We look for the thickness of a film with (11-20) faces at which Al2InAsP2 (P3m1) has a mean nearest-neighbour distance of 2.3904 Å, within 0.0002 Å, using MACE-MPA-0 in MACE. Only the settings 4, 6, 8 and 10 Å are available for runs.

Our first run is at 6 Å. It yields 2.3812 Å.

The value is below the target. Since one run gives no direction, we try 10 Å next, which gives 2.3904 Å.

This result is close enough to 2.3904 Å, so we stop here.